The mean nearest-neighbour distance as a selection criterion for crystals that contain antimony

Which of 12 crystals that contain antimony has a mean nearest-neighbour distance of 2.223 Å, within 0.030 Å? The mean nearest-neighbour distance is calculated for one candidate at a time with PBE in VASP.

The following table lists the candidates with their mean atomic mass, which is known beforehand.

| candidate | mean atomic mass (u) |
|---|---|
| AlB3Sb2P2 (Amm2) | 45.61 |
| SbF3 (ReO3 type) | 44.69 |
| Ga4InSb5 (Imm2) | 100.25 |
| Al2In3Sb4P (R3m) | 91.64 |
| PbSbAsO6 (P312) | 55.54 |
| Ga7SbAs2P4 (R3m) | 63.11 |
| GaIn7Sb7As (R3m) | 112.54 |
| Al5Ga3Sb8 (Cm) | 82.38 |
| CdSiSbN (P3m1) | 69.07 |
| InNi2Sb (Pmma) | 88.49 |
| CdPdPtSb (P3m1) | 133.92 |
| ScPb2SbO6 (Fm-3m) | 67.71 |

For crystals that contain antimony, earlier results suggest that the mean atomic mass and the mean nearest-neighbour distance mostly rise together. Candidates with a higher mean atomic mass are therefore expected to have a larger mean nearest-neighbour distance.

Al5Ga3Sb8 is calculated first, and its mean nearest-neighbour distance is 2.694 Å.

Because the last result exceeds the target, SbF3 is taken next for its lower mean atomic mass of 44.69 u. Its result is 2.209 Å.

The deviation is within the tolerance. The crystal sought has therefore been found after two runs.